**Finding the share of W replaced by Ta that gives PtW3 (Pm-3n) a desired density of states near the Fermi level**

At which share of W replaced by Ta does the density of states near the Fermi level of PtW3 (Pm-3n) come to 0.938 states/eV per atom, within a tolerance of 0.007 states/eV per atom? To answer this, a series of r2SCAN calculations was run in GPAW 26.7.0. Calculations are available only at 0, 16.7, 66.7, 83.3 and 100 %, so the answer can be given only in terms of these settings.

The first setting tried is 83.3 %, which gives 0.917 states/eV per atom. This is too low, and a single run does not show in which direction the setting should move, so a second run is made at 66.7 %, giving 0.913 states/eV per atom. Since the step went in the wrong direction, a run on the opposite side, at 100 %, follows. It gives 0.953 states/eV per atom. The search ends without a setting that meets the tolerance. The target of 0.938 states/eV per atom lies between the results at the neighbouring settings 83.3 % and 100 %, yet neither comes close enough, the nearer being 100 % with 0.953 states/eV per atom. A straight line between the two results would reach the target at about 93 %.